This part of the work searches over share of Ga replaced by Sc for Al2Ga3InN6 (Cm) until its formation energy matches -0.78 eV/atom to within 0.03 eV/atom, using PET-OMat-S+D3(BJ) calculations in UPET. For now, the set of settings we can run is limited to 0, 33.3, 66.7 and 100 %.

Starting from 33.3 %, we get -0.98 eV/atom. This falls short of the target, and a single run gives no direction, so we added a run at 66.7 %. The result is -1.16 eV/atom. That moved us away from the target, so we turned around and ran 0 %, which gives -0.79 eV/atom. This meets the target of -0.78 eV/atom within the tolerance, and the search is finished.